# Looking for the right minimum direct gap among crystals that contain tantalum

Out of 9 crystals that contain tantalum, which one has a minimum direct gap of 3.5 eV, within 0.1 eV? We calculate minimum direct gap one candidate at a time with SCAN+rVV10 in VASP 6.6.1.

Let's start from what we have: the volume per atom of every candidate, known from earlier calculations.

```
candidate,volume per atom (Å³)
ScTaSn2O6 (Fm-3m),13.2
NaTaO3 (cubic perovskite),12.2
TaAgO3 (cubic perovskite),12.3
KTaO3 (cubic perovskite),12.6
TaIrGe (half-Heusler),17.3
Ta2O5 (Cmmm),13.7
LaTaSn2O6 (Fm-3m),15.7
TaPb2BiO6 (Pmm2),16.5
ScTaPb2O6 (Pmm2),13.6
```

Looking at earlier results for crystals that contain tantalum, we see that a larger volume per atom usually comes with a smaller minimum direct gap. That tells us where to look. Our first calculation is for TaIrGe, and it gives 1.9 eV. Since the result is below the target, we pick ScTaSn2O6 with its smaller volume per atom of 13.2 Å³. That gives 2.2 eV. This is too low. A crystal with a smaller volume per atom is next. This is NaTaO3, with a volume per atom of 12.2 Å³. It gives 3.5 eV. That does it: NaTaO3 gives 3.5 eV, which meets the target of 3.5 eV after three runs.